# Target lattice parameter a for PdPt5SiGe2 (Amm2): search over pressure

For PdPt5SiGe2 (Amm2), the pressure giving a lattice parameter a of 3.5129 Å within 0.0040 Å is located by calculations with PET-OMAD-S in UPET 0.3.1. Runs can be performed at 0, 3, 6 and 9 GPa, and at no other setting.

The search starts at 0 GPa, with a result of 3.5711 Å.

It is known that pressure usually shortens the lattice parameters. As the value was too high, the search moved to 6 GPa, and the result was 3.5126 Å.

This meets the target within the tolerance. In total, two runs were needed.